Finding the biaxial strain in the (10-10) plane that gives YScInN3 (P3m1) a target volume per atom

Question: at which biaxial strain in the (10-10) plane does the volume per atom of YScInN3 (P3m1) reach 12.94 Å³, within 0.03 Å³? Calculations with PBEsol in VASP answer it. The only available settings are -1.6, -0.8, 0, +0.8 and +1.6 %.

First run at 0 %: 12.66 Å³. Because stretching a crystal usually gives it more volume, a value that is too low points to +1.6 % as the next setting. It gives 12.95 Å³. This is within tolerance of the target, so the search ends.